The aim is a band gap of 0.912 eV for SiSn3O8 (Cmmm), within 0.030 eV. The biaxial strain in the (100) plane required is searched for with PBE in VASP 6.6.1. No settings other than 0, +1, +2 and +3 % were considered in the runs.

Starting at 0 %, a value of 1.067 eV is obtained.

The first run was made at the extreme setting and gave a value that is too high, so only settings on one side remain. The next run, at +2 %, gives 0.732 eV.

The target is estimated at about +0.9 % by a straight line through the last two points. A run at +1 %, the nearest available setting, gives 0.900 eV.

This result lies within the tolerance, so no further runs are made.

The complete sequence of runs is given in the table below.

```
strain (%)	band gap (eV)
0	1.067
2	0.732
1	0.900
```